A target electron affinity and where to find it among films that contain aluminium

The goal is an electron affinity of 4.19 eV, within 0.04 eV, found among 8 films that contain aluminium. The electron affinity of each candidate is calculated in turn with HSE06@PBE in GPAW. Relaxation of the structures was done separately, with PBE. We have the band gap for all candidates from earlier calculations. They are listed here.

```
candidate,crystal structure,film,band gap (eV)
Al6Sb2AsP3(100),C2,18.4 Å,1.365
GaAlP2(11-20),R3m,5.8 Å,1.213
LaAlO3(100),I4/mcm,10.8 Å,5.484
Al2O3(010),Pnnm,14.6 Å,4.942
AlInP2(11-20),R3m,8.1 Å,2.176
GaAlSb2(11-20),R3m,13.2 Å,1.174
Li3Al2GaO6(10-10),P31m,4.6 Å,3.899
AlInAs2(11-20),R3m,6.3 Å,1.021
```

We can use a trend seen before in films that contain aluminium: a larger band gap mostly comes with a smaller electron affinity. It points to the next candidate. The search opens with AlInP2(11-20), whose electron affinity is 3.77 eV. Since the result is too low, we turn to Al6Sb2AsP3(100), which has a smaller band gap (1.365 eV). It gives 4.20 eV. That matches 4.19 eV within the tolerance, so this is our crystal.